# Choosing among crystals of space group P-6m2 by their Young's moduli

We search 10 crystals of space group P-6m2 for a Young's modulus of 78.5 GPa, allowing 3.0 GPa. The candidates are calculated one after another with rev-vdW-DF2, using Quantum ESPRESSO. The table below lists the mean nearest-neighbour distance of every candidate, taken from earlier calculations.

| candidate | mean nearest-neighbour distance (Å) |
|---|---|
| BN | 1.4502 |
| MoTeSe | 2.6417 |
| GaBAsN | 1.9068 |
| TaWTe4 | 2.7756 |
| WMoS4 | 2.4146 |
| AlN | 1.8230 |
| GaN | 1.8564 |
| GaP | 2.2641 |
| BSb | 2.1509 |
| WMoTe2Se2 | 2.6456 |

The choice is guided by earlier results for crystals of space group P-6m2, in which a larger mean nearest-neighbour distance mostly comes with a lower Young's modulus. The search starts with TaWTe4, which gives 64.3 GPa. The result is below the target. We therefore turn to a crystal with a smaller mean nearest-neighbour distance, namely MoTeSe (2.6417 Å), and obtain 78.0 GPa. The search is therefore complete after two runs, and this crystal is the answer.